### Finding the biaxial strain in the (100) plane at which GaInBiAs (Pmm2) reaches a target in-plane stress

Which biaxial strain in the (100) plane gives GaInBiAs (Pmm2) an in-plane stress of 1.694 GPa, allowing 0.200 GPa? The answer comes from calculations with PET-MAD-S 1.6, run in UPET. Runs can only be done at -2.4, -1.2, +1.2 and +2.4 %. Nothing in between is available.

At −1.2 %, the first calculation yields −1.095 GPa.

So far the result is too low. It is known that more stretching needs more tensile stress. This points to +1.2 % as the next setting, and it gives 0.927 GPa.

From a linear estimate through the last two points, the target lies near +2.1 %. The closest available setting, +2.4 %, yields 1.786 GPa.

The run at +2.4 % gives 1.786 GPa, which meets the target, after three runs in total.